Which of 12 crystals that contain molybdenum has a Sommerfeld coefficient of 3.088 mJ/(K²·mol of atoms), to within 0.090 mJ/(K²·mol of atoms)? The Sommerfeld coefficient is obtained candidate by candidate from PBEsol+DMFT calculations in w2dynamics. The crystal structures were relaxed beforehand with r2SCAN. The DMFT results are for the paramagnetic state at 600 K.

Each candidate's maximum instantaneous d-shell moment has been determined in earlier calculations. The values are as follows.

```
candidate  structure  max. instantaneous moment of a d shell (μB)
TaMoN2         P-6m2                                        1.682
Sr4WMoO8        Cmmm                                        2.272
AgPtMo2         Pmm2                                        1.780
W2Mo4Si3          C2                                        1.761
Nb2CrMoN2       P4mm                                        1.866
Mo3Ge       P6_3/mmc                                        1.730
W2MoSi6         Fmmm                                        1.660
MoGe           P2_13                                        1.772
MoB             Cmcm                                        1.717
Al10WMo         P312                                        1.726
Zr3Mo2          R-3m                                        1.756
Mo2Si          P-62m                                        1.759
```

The choice of candidates rests on a trend seen in earlier results for crystals that contain molybdenum, where a larger maximum instantaneous d-shell moment mostly comes with a larger Sommerfeld coefficient. For the first candidate, Nb2CrMoN2, the calculation gives 0.785 mJ/(K²·mol of atoms). Since the result is too low, Sr4WMoO8 is chosen next for its larger maximum instantaneous d-shell moment (2.272 μB). Its calculation yields 3.148 mJ/(K²·mol of atoms). The result matches the target of 3.088 mJ/(K²·mol of atoms) within the tolerance, so this is the crystal that was looked for.